### Finding a target maximum zone-centre phonon frequency without LO shift among crystals of space group I-42m that contain sulfur

Which of these 8 crystals of space group I-42m that contain sulfur reaches a maximum zone-centre phonon frequency without LO shift of 363.97 cm⁻¹ within 1.00 cm⁻¹? Running them in turn with PBEsol in the unnamed plane-wave code. Each candidate already has a calculated volume per atom. The values are below.

| candidate | volume per atom (Å³) |
|---|---|
| MgCu2SnS4 | 20.23 |
| MgCd3S4 | 24.13 |
| Be2InCuS4 | 17.24 |
| Cu2HgSnS4 | 20.82 |
| MgAg2SnS4 | 23.25 |
| Mg2InAgS4 | 23.16 |
| Mg2GaAgS4 | 21.74 |
| Mg2InCuS4 | 21.62 |

For crystals of space group I-42m that contain sulfur, a larger volume per atom mostly goes with a lower maximum zone-centre phonon frequency without LO shift. That is from earlier results. We use it to pick the next candidate.

Began with Be2InCuS4, which gives 549.49 cm⁻¹. The value is too high. With a larger volume per atom of 23.16 Å³, Mg2InAgS4 is next and gives 342.86 cm⁻¹. This is below the target, so a crystal with a smaller volume per atom is next: Mg2GaAgS4, with 21.74 Å³. It gives 352.49 cm⁻¹. From the last two results, a straight line points to a volume per atom of about 20.05 Å³. Ran MgCu2SnS4 (20.23 Å³): 363.85 cm⁻¹. So this crystal meets the target of 363.97 cm⁻¹. Search finished after four runs.